We want to find the strain along [0001] under uniaxial stress at which AlGa5N6 (R3) has a minimum direct gap of 2.09 eV, within 0.01 eV. The runs are done with PBE, using VASP. The calculations are limited to a fixed set of settings, namely -1.6, -0.8, 0, +0.8 and +1.6 %, and no values in between are available.

The first calculation is done at −0.8 %. It gives 2.12 eV. We are too high, but one run does not show which direction lowers the value. A second run at −1.6 % gives 2.13 eV. If we draw a straight line through the last two points, it meets the target near +1.60 %. We take +1.6 %, the closest setting we have, and obtain 1.94 eV. The target is enclosed by the runs at −0.8 % and +1.6 %. A run at +0.8 %, between the two, gives 2.02 eV. From a linear estimate based on the last two runs, the target should lie near +0.10 %. The run at 0 %, as close as the settings allow, gives 2.09 eV. That lies within the tolerance of the target, so the search ends here.